We look for the share of Cd replaced by Hg that brings the lattice parameter b of CdS (wurtzite) to 7.1802 Å, within 0.0030 Å, using PET-OMAD-S calculations in UPET. The accessible settings are limited to 0, 25, 50, 75 and 100 %.

A first run at 100 % yields 7.1983 Å.

Since the first run sat at one end of the range and came out too high, only the settings on the opposite side are left. 75 % is next and gives 7.1786 Å. That is within the tolerance. The search stops here, after two runs.